### Searching over the biaxial strain in the (0001) plane for a target strain normal to the plane in TaVN2 (P-6m2)

For TaVN2 (P-6m2), which biaxial strain in the (0001) plane gives a strain normal to the plane of 0.4 %, to within 0.1 %? Calculations with PBEsol, run in VASP, will tell us. The set of available settings is limited to -2, -1, +1 and +2 %.

We start at +2 %, which gives -0.6 %. The value so far is too low. Since a crystal that is stretched in a plane usually gets thinner across it, the next setting should be +1 %, which gives -0.3 %. A straight line through the last two runs reaches the target at about -1.3 %. The nearest available setting is -1 %, which gives 0.4 %. This result is close enough to the target, so no further runs are needed.